Finding the biaxial strain in the (0001) plane that gives ScAl2GaO6 (R3) its wanted volume per atom

At which biaxial strain in the (0001) plane does the volume per atom of ScAl2GaO6 (R3) reach 9.31 Å³, within 0.01 Å³? Calculations with PBEsol in VASP answer this. The available runs use -2.25, -1.5, -0.75 and 0 %, and nothing lies in between.

A first run at -1.5 % returns 9.40 Å³. At this point the value is too high. The next run uses -2.25 %, because stretching a crystal usually gives it more volume, and it gives 9.31 Å³. That is close enough to the target of 9.31 Å³, and the search ends here.